A search among films that contain carbon for a chosen ionisation energy

Using r2SCAN in VASP 6.6.1, I calculated the ionisation energy for one candidate at a time, to find which of 11 films that contain carbon reaches 6.5 eV within 0.2 eV. The table below lists the band gap of each candidate, as known from earlier calculations.

| candidate | crystal structure | film | band gap (eV) |
|---|---|---|---|
| MgC2(001) | I4/mmm | 8.4 Å | 2.964 |
| Rb2PtC2(11-20) | P-3m1 | 8.2 Å | 0.613 |
| LaBC(100) | I4mm | 8.0 Å | 0.563 |
| LiHC2O2(010) | P-1 | 4.7 Å | 3.247 |
| MgAl2C2(10-11) | P-3m1 | 7.9 Å | 1.735 |
| Rb2PdC2(11-20) | P-3m1 | 5.3 Å | 0.999 |
| TiSi3C4(11-20) | P3m1 | 7.8 Å | 0.997 |
| KSeCN(010) | Pbcm | 13.4 Å | 4.184 |
| BaCSNCl(010) | P2_1/m | 4.6 Å | 4.668 |
| Si2GeSnC2(010) | Cm | 3.4 Å | 1.561 |
| K2PtC2(11-20) | P-3m1 | 12.7 Å | 0.411 |

Among films that contain carbon, a larger band gap has mostly gone together with a higher ionisation energy in earlier results, and this guided the search. For TiSi3C4(11-20), the first candidate, the result was 4.8 eV. As the value was too low, I moved to MgAl2C2(10-11), whose band gap of 1.735 eV is larger. It gave 3.6 eV. The result for MgAl2C2(10-11) moved away from the target, against the rule of thumb, so the band gap is evidently not all that counts. I continued the search nonetheless. As the value was too low, I moved to KSeCN(010), whose band gap of 4.184 eV is larger. It gave 5.8 eV. The result being too low, the next candidate was BaCSNCl(010), which has a larger band gap (4.668 eV). It gave 6.7 eV. This is the crystal I was looking for, so the search ends here.